Among 12 films that contain silicon, we look for an ionisation energy of 4.966 eV within 0.100 eV, calculating one candidate after another with PBEsol in the unnamed plane-wave code.

Earlier calculations give the mean nearest-neighbour distance of each candidate:

| candidate | crystal structure | film | mean nearest-neighbour distance (Å) |
|---|---|---|---|
| Cd2SiSnP4(100) | I-4 | 11.5 Å | 2.351 |
| CdCu2SiTe4(100) | I-42m | 15.2 Å | 2.534 |
| SiGeSnN4(100) | P2_1/m | 14.2 Å | 1.802 |
| LaTaSi2O8(100) | I-4m2 | 6.9 Å | 1.730 |
| SiO2(100) | Pna2_1 | 12.7 Å | 1.588 |
| ZnSiSb2(11-20) | R3m | 4.3 Å | 2.517 |
| ThHfSi2O8(100) | I-4m2 | 3.4 Å | 1.722 |
| Zr2TaSiC4(11-20) | P3m1 | 6.8 Å | 1.991 |
| CdSiBi2(110) | I-42d | 4.6 Å | 2.653 |
| MgSiO3(110) | Cmcm | 7.7 Å | 1.768 |
| Al2Ga2SiO8(001) | C2/m | 22.4 Å | 1.782 |
| Si3GeSnC3(11-20) | R3m | 8.4 Å | 1.951 |

Among films that contain silicon, a larger mean nearest-neighbour distance has mostly gone with a lower ionisation energy in earlier results, and the search uses this as a guide. The first result, for SiO2(100), is 6.934 eV. Since the value is above the target, we turn to Cd2SiSnP4(100), with a larger mean nearest-neighbour distance of 2.351 Å. It returns 5.053 eV. With this, the crystal that was looked for is found.